**Searching crystals of three elements for a target maximum zone-centre phonon frequency without LO shift**

The task is to identify which of 14 crystals of three elements reaches a maximum zone-centre phonon frequency without LO shift of 218 cm⁻¹ within 20 cm⁻¹. Calculations with PET-OMat-S in UPET treat one candidate at a time.

The table below lists each candidate together with its mean atomic mass, which is known beforehand.

| candidate | mean atomic mass (u) |
|---|---|
| Be2Cd5S7 (R3m) | 57.46 |
| HfTi2N3 (I4/mmm) | 52.71 |
| Fe2NiPd (P3m1) | 69.20 |
| ScZn3C2 (P6/mmm) | 44.19 |
| Mg2CdN2 (P-3m1) | 37.81 |
| Ga2Cu2Pt (R3m) | 92.32 |
| ZnPbTe2 (R-3m) | 131.94 |
| Ti3NbO8 (Immm) | 30.37 |
| Zn4PbSe5 (R3m) | 86.36 |
| Si5Ge4C5 (Cm) | 35.07 |
| YScSi (I4/mmm) | 53.98 |
| MnCo4Ni3 (P-4m2) | 58.34 |
| Fe3Pd2Pt (P4/mmm) | 95.91 |
| Nb6C5N (P-31m) | 52.62 |

Among crystals of three elements, a higher mean atomic mass mostly goes with a smaller value of maximum zone-centre phonon frequency without LO shift, according to earlier results. The search makes use of this. The calculation for YScSi, taken first, yields 265 cm⁻¹. The result lies above the target. The search therefore moves to MnCo4Ni3, whose mean atomic mass is higher at 58.34 u, and obtains 270 cm⁻¹. The value for MnCo4Ni3 departs from the expected trend and moves away from the target. This shows that the mean atomic mass is not the sole influence. The search continues. Because the result is too high, Fe2NiPd is calculated next. Its mean atomic mass of 69.20 u is higher, and it yields 284 cm⁻¹. The calculation for Fe2NiPd did not bring the result closer to the target, which shows that factors other than the mean atomic mass play a part. The search goes on. Because the result is too high, Zn4PbSe5 is calculated next. Its mean atomic mass of 86.36 u is higher, and it yields 215 cm⁻¹. The crystal therefore meets the requirement, and no further candidate is examined.